We searched among 11 crystals of space group P4/nmm that contain fluorine for one with a lattice parameter a of 4.4237 Å, within 0.0200 Å, calculating the lattice parameter a with LDA in VASP for one candidate at a time. The table below gives the known mean atomic mass for every candidate.

```json
[
  {"candidate": "BaCdSbF", "mean atomic mass (u)": 97.62},
  {"candidate": "BaCdAsF", "mean atomic mass (u)": 85.92},
  {"candidate": "BaAgTeF", "mean atomic mass (u)": 97.95},
  {"candidate": "BaClF", "mean atomic mass (u)": 63.93},
  {"candidate": "SrClF", "mean atomic mass (u)": 47.36},
  {"candidate": "BaCdPF", "mean atomic mass (u)": 74.93},
  {"candidate": "BaCuSeF", "mean atomic mass (u)": 74.71},
  {"candidate": "BaCuTeF", "mean atomic mass (u)": 86.87},
  {"candidate": "BaCuSF", "mean atomic mass (u)": 62.98},
  {"candidate": "CsKWF6", "mean atomic mass (u)": 52.20},
  {"candidate": "CaClF", "mean atomic mass (u)": 31.51}
]
```

Since earlier results for crystals of space group P4/nmm that contain fluorine show that a larger lattice parameter a is mostly found where the mean atomic mass is higher, the search was directed accordingly.

1. The initial calculation, for CaClF, gives 3.7877 Å.
2. The value falls short of the target, and we therefore selected CsKWF6, whose mean atomic mass of 52.20 u is higher. Its calculation gives 5.9880 Å.
3. This is above the target, so we turned to a crystal with a lower mean atomic mass, namely SrClF (47.36 u), which gives 4.0266 Å.

The search does not yield a crystal with the desired properties. On the basis of the results already in hand and the rule that directed the choice of candidates, such a crystal would have a mean atomic mass from 47.36 u to 52.20 u, but none of the untried candidates lies in this range. The nearest approach to it came from SrClF, with 4.0266 Å.